### Adjustment of strain along [001] under uniaxial stress to reach the required mean nearest-neighbour distance of Al2Ga2PN3 (Cm)

The objective was a mean nearest-neighbour distance of 1.994 Å (tolerance 0.001 Å) for Al2Ga2PN3 (Cm), adjusted through the strain along [001] under uniaxial stress. Runs were done in UPET with PET-OMat-S. The calculations could be set up at -2, -1, 0, +1 and +2 % and at no other settings.

The search started at 0 %, which gave 1.996 Å.

The last result was too high. The next setting, -1 %, was chosen on the side indicated by the fact that stretching a crystal usually moves its atoms apart. It gave 1.993 Å. That value lay within the tolerance, and the search was closed.